The question addressed is which of 15 crystals that contain tungsten reaches a band gap of 1.31 eV, within 0.01 eV. The band gap is obtained candidate by candidate from G0W0@PBE calculations in VASP. All structures were first relaxed using r2SCAN+D3(BJ), and the present calculations were performed on these relaxed structures.

The candidates are listed below together with their mean atomic mass, which is known beforehand.

| candidate | structure | mean atomic mass (u) |
|---|---|---|
| W3MoTe2S6 | Pm | 91.3 |
| W3MoTe2Se6 | Pm | 114.7 |
| W3MoTe2Se5S | Pm | 110.8 |
| W2Mo2Te5S3 | Pm | 107.8 |
| WMoSe3S | Pm | 91.5 |
| WMoSe3S | P2_1/m | 91.5 |
| W2Se3S | Cm | 106.1 |
| WMoTeSe2S | Pm | 99.6 |
| WMoSe2S2 | Pm | 83.6 |
| W3MoTe2SeS5 | Pm | 95.2 |
| WMoSeS3 | Cm | 75.8 |
| W4Se3S5 | Pm | 94.4 |
| WMoSeS3 | P3m1 | 75.8 |
| W3MoSe4S4 | Pm | 91.0 |
| W2SeS3 | P2_1/m | 90.5 |

The choice of candidates is guided by earlier results for crystals that contain tungsten, in which a higher mean atomic mass mostly accompanies a smaller band gap. W2Mo2Te5S3 is calculated first. Its band gap is 1.06 eV. This is too low, so a crystal with a lower mean atomic mass is taken next. The choice is WMoSe2S2, with a mean atomic mass of 83.6 u, and it gives 1.31 eV. This result matches the target within the tolerance, so the crystal is the one being looked for. The search required two runs.